The uniaxial stress of BN (Fmm2) is to reach -17.6 GPa, within 2.0 GPa, by a suitable choice of strain along [100] under uniaxial stress. Calculations with r2SCAN+rVV10 in VASP 6.6.1 find it. Only the settings -2.4, -1.2, +1.2 and +2.4 % can be used for runs.

Start at +1.2 %: the result is 10.3 GPa. With the value too high and given that more stretching needs more tensile stress, the search moves to -2.4 %. Result: -22.3 GPa. The results at -2.4 % and +1.2 % bracket the target. The next run is at -1.2 %, in between, and gives -10.8 GPa. The target -17.6 GPa falls between the results for the adjacent settings -2.4 % and -1.2 %, and neither lies within the tolerance. The closest result is -22.3 GPa, for -2.4 %. A linear estimate gives about -1.9 %.